# A screen of crystals with the rock-salt structure for a chosen volume per atom

To find a crystal with a volume per atom of 32.56 Å³ (tolerance 0.90 Å³) among 15 crystals with the rock-salt structure, we calculated candidates individually with vdW-DF-cx in SIESTA 5.4.2. Each candidate's mean atomic mass, known in advance, appears in the table below.

| candidate | mean atomic mass (u) |
|---|---|
| NaF | 21 |
| SnTe | 123 |
| VC | 31 |
| CaS | 36 |
| NbC | 52 |
| TiN | 31 |
| BN | 12 |
| LiI | 67 |
| SnSe | 99 |
| RbBr | 83 |
| AgCl | 72 |
| TaN | 97 |
| TaC | 96 |
| CdTe | 120 |
| PbS | 120 |

The choice of the next candidate was based on earlier results for crystals with the rock-salt structure, in which a higher mean atomic mass mostly accompanies a larger volume per atom.

For TaN, the first candidate, the calculated volume per atom is 10.60 Å³.

Being too low, the value calls for a higher mean atomic mass. For SnTe, with 123 u, the result is 32.23 Å³.

Accordingly, this is the crystal being sought, found after two runs.